Volume per atom among crystals that contain selenium

Which of 13 crystals that contain selenium has a volume per atom of 20.137 Å³, within 0.500 Å³? The volume per atom is calculated with LDA in VASP, one candidate at a time.

The mean atomic mass of each candidate is already known and is listed below.

| candidate | structure | mean atomic mass (u) |
|---|---|---|
| HfSeSN2 | I-4m2 | 63.5 |
| Cd3Sn2TeSe4 | I4mm | 101.8 |
| TiSe2 | CdI2 type | 68.6 |
| In16Se5S7 | Pm | 87.7 |
| Nb2W2Se7S | P3m1 | 94.9 |
| CdSnTeSe | Pmm2 | 109.4 |
| In4TeSe2S | Fmm2 | 97.1 |
| LiGaSeS | P2/m | 46.9 |
| FeHSe2 | Pnnm | 53.7 |
| In4TeSe2S | P3m1 | 97.1 |
| PtTeSe | P3m1 | 133.9 |
| Y4As2Se3 | P-6m2 | 82.5 |
| ReMoSe3S | P3m1 | 91.9 |

For crystals that contain selenium, earlier results indicate that the volume per atom is mostly larger where the mean atomic mass is higher. The choice of candidates follows this. A first calculation for PtTeSe gives 21.442 Å³. Above the target, the search moves to a lower mean atomic mass and takes CdSnTeSe (109.4 u). This gives 26.758 Å³. Contrary to the rule of thumb, CdSnTeSe lies further from the target. The mean atomic mass alone does not decide the result, and the search goes on. Being above the target, this calls for a lower mean atomic mass. Y4As2Se3, at 82.5 u, gives 26.033 Å³. This lies above the target. With its lower mean atomic mass of 53.7 u, FeHSe2 is calculated next and gives 13.291 Å³. Joining the last two results by a straight line gives about 69.2 u as the mean atomic mass for the target. TiSe2, with 68.6 u, is nearest among those left and gives 19.823 Å³. With a result inside the tolerance, this is the crystal sought, found after five runs.